At what biaxial strain in the (100) plane does the density of SnO2 (rutile) come to 6.93 g/cm³, within 0.01 g/cm³? Calculations with r2SCAN in the unnamed code will settle this. The calculations are limited to a fixed set of settings, namely -0.75, 0, +0.75 and +1.5 %, and no values in between are available.

We begin at 0 % and obtain 6.90 g/cm³. The value so far is too low. Since stretching a crystal usually lowers its density, the next setting should lie on the side this indicates, and so we take −0.75 %, which gives 6.94 g/cm³.

That meets the tolerance, and we can stop after two runs. Between the runs, by interpolation, precisely 6.93 g/cm³ corresponds to about −0.562 %.